This search covers 14 crystals that contain sulfur. It seeks a density of 5.69 g/cm³ (tolerance 0.10 g/cm³) and calculates it with r2SCAN in the unnamed plane-wave code for one candidate at a time. The table gives the known mean atomic mass for every candidate.

```
candidate,mean atomic mass (u)
PbS2 (Fd-3m),90
LuAgS2 (I4_1/amd),87
Hg3SeS2 (Imm2),124
TaSbS2 (P-6m2),92
Cu2GePbS4 (I-4),67
CaSn3SeS3 (P4/mmm),71
GaCuS2 (R-3m),49
Cu2HgSnS4 (I-42m),72
HfGeS4 (I4_1/a),63
Hg2SeS (P3m1),128
Cu2ZnSnS4 (P-42m),55
CoMo2S4 (C2/m),54
Rh3Pb2S2 (R-3m),112
Zr4HfS10 (R-3m),58
```

Earlier results show a pattern for crystals that contain sulfur. Those with a higher mean atomic mass mostly also have a higher density, which guides the next pick.

For TaSbS2, the first candidate, the result is 7.29 g/cm³. That is too high, so a crystal with a lower mean atomic mass is next: Cu2GePbS4, at 67 u. It gives 5.11 g/cm³. A linear estimate gives a mean atomic mass of about 74 u. The closest remaining candidate is Cu2HgSnS4, at 72 u, with 5.59 g/cm³. With this result the search is complete: this crystal meets 5.69 g/cm³.